Finding the thickness of a film with (10-10) faces that gives CdS (wurtzite) a chosen electron affinity

We want to know at which thickness of a film with (10-10) faces the electron affinity of CdS (wurtzite) reaches 4.238 eV, within 0.040 eV. We answer this with PBE calculations in VASP 6.6.1. The structures were not relaxed with the method used for these calculations. They come from an earlier relaxation with PBEsol. Runs are available at 3.6, 7.2, 10.7 and 14.3 Å and at no other settings.

At 10.7 Å, the starting point, the calculation yields 4.390 eV. The value lies above the target. One point does not show the direction of change, so we try 7.2 Å next and get 4.244 eV. This is within the tolerance, so the search is complete.